**Finding a wanted maximum zone-centre phonon frequency without LO shift among crystals of four elements**

I have 11 crystals of four elements to choose from and want one with a maximum zone-centre phonon frequency without LO shift of 372 cm⁻¹, within 20 cm⁻¹. The maximum zone-centre phonon frequency without LO shift is calculated with PBE in SIESTA, candidate by candidate.

Earlier calculations give the volume per atom of each candidate, listed in the table below.

| candidate | volume per atom (Å³) |
|---|---|
| Cs2YCuBr6 (Fm-3m) | 33.1 |
| AlB2PN2 (P3m1) | 9.8 |
| LiMgPdSn (F-43m) | 17.5 |
| Ba2YNbO6 (Fm-3m) | 15.5 |
| NiPtSiGe (Pmn2_1) | 14.8 |
| RbYSeO (Pmm2) | 30.5 |
| LaTa2AlO8 (P2) | 12.4 |
| CuAgSnBi (Pmm2) | 23.3 |
| LuYZnOs (F-43m) | 20.1 |
| Sr2LaNbO6 (P4/mmm) | 16.4 |
| AlGaSbP (Pmm2) | 25.6 |

I choose the next candidate using a trend from earlier results: in crystals of four elements, a larger volume per atom mostly comes with a lower maximum zone-centre phonon frequency without LO shift.

1. The first candidate is NiPtSiGe. Its maximum zone-centre phonon frequency without LO shift comes out as 431 cm⁻¹.
2. To bring the value down, I go to a crystal with a larger volume per atom: Sr2LaNbO6 (16.4 Å³). It gives 771 cm⁻¹.
3. The result for Sr2LaNbO6 moved away from the target, against the rule of thumb, so the volume per atom is not all that counts. I carry on with the search. To bring the value down, I go to a crystal with a larger volume per atom: AlGaSbP (25.6 Å³). It gives 384 cm⁻¹.

With this crystal I have found the one with 372 cm⁻¹, after three runs in all.